Finding the share of Ga replaced by In at which AgGaS2 (I-42d) reaches a set lattice parameter c

The aim is to find the share of Ga replaced by In at which AgGaS2 (I-42d) has a lattice parameter c of 10.5523 Å, to within 0.0300 Å. The runs use PET-OMat-S+D3(BJ) in UPET. Only the settings 0, 6.25, 10 and 25 % are available, so the search is limited to these values.

The search opens with a run at 25 %, which gives 10.6083 Å. The value from the first run, made at the extreme setting, is too high. With only one direction left, we take 6.25 % next. The result is 10.4197 Å.

The target lies between the results at 6.25 % and 25 %, so we run at 10 %, which lies between them. It gives 10.4699 Å. Between the neighbouring settings 10 % and 25 % lies the target of 10.5523 Å, and neither result is within the tolerance. The nearest is 25 %, at 10.6083 Å. Linear interpolation between the two results places the target at roughly 18.9 %.